The aim here is to find the biaxial strain in the (001) plane at which the minimum direct gap of ZrTiO4 (I-4m2) reaches 2.68 eV, within 0.02 eV. This is done with calculations using LDA in FLEUR MaX-R8.1. Before these calculations, the crystal structures were relaxed with PBEsol, which is another method. It should be kept in mind that runs are possible only at -3, -2, -1 and 0 %.

At -3 %, the first calculation gives 2.74 eV. Since the first result was too high and it came from the setting at the very end of the range, the search had to move in the only direction left. This led to -1 %, which gave 2.55 eV.

The last two results suggest, using a straight line, that the target lies at about -2.4 %. The run at -2 %, the nearest available setting, gives 2.64 eV. In the end, no setting meets the tolerance. The target of 2.68 eV is bracketed by the neighbouring settings -3 % and -2 %, of which -2 % is closer, giving 2.64 eV. If the result changes linearly between them, the target would be reached at about -2.4 %.